Which of 11 films that contain oxygen has an ionisation energy of 8.4 eV, within 0.2 eV? The ionisation energy is calculated with TPSS in VASP 6.6.1, one candidate at a time. Structural relaxation was carried out in advance with r2SCAN. Values of the band gap are available for all candidates from earlier calculations. They are set out in the following table.

```json
[
  {"candidate": "NaSbO2(001)", "crystal structure": "C2/c", "film": "8.7 Å", "band gap (eV)": 1.975},
  {"candidate": "SiGeO4(100)", "crystal structure": "Cmmm", "film": "15.3 Å", "band gap (eV)": 3.137},
  {"candidate": "TaNO(001)", "crystal structure": "P2_1/c", "film": "7.7 Å", "band gap (eV)": 2.046},
  {"candidate": "HfSnO4(100)", "crystal structure": "P2_1/m", "film": "11.3 Å", "band gap (eV)": 2.277},
  {"candidate": "CuBiSeO(100)", "crystal structure": "P4/nmm", "film": "3.9 Å", "band gap (eV)": 0.470},
  {"candidate": "SiO2(001)", "crystal structure": "C2/c", "film": "3.4 Å", "band gap (eV)": 5.138},
  {"candidate": "LaLuO3(100)", "crystal structure": "P2_1/m", "film": "11.9 Å", "band gap (eV)": 3.489},
  {"candidate": "GeO2(0001)", "crystal structure": "P3_221", "film": "9.5 Å", "band gap (eV)": 3.896},
  {"candidate": "SrZrO3(001)", "crystal structure": "Pnma", "film": "8.6 Å", "band gap (eV)": 3.685},
  {"candidate": "LiInO2(110)", "crystal structure": "I4_1/amd", "film": "6.1 Å", "band gap (eV)": 1.841},
  {"candidate": "RbO(100)", "crystal structure": "Immm", "film": "10.4 Å", "band gap (eV)": 1.094}
]
```

The choice is guided by earlier results for films that contain oxygen, in which the ionisation energy is mostly higher where the band gap is larger. Starting with LaLuO3(100), the result is 5.2 eV. Since the result is too low, a larger band gap is required. The candidate GeO2(0001) (3.896 eV) gives 8.3 eV. The target, 8.4 eV, is met by this crystal, which is therefore the one sought.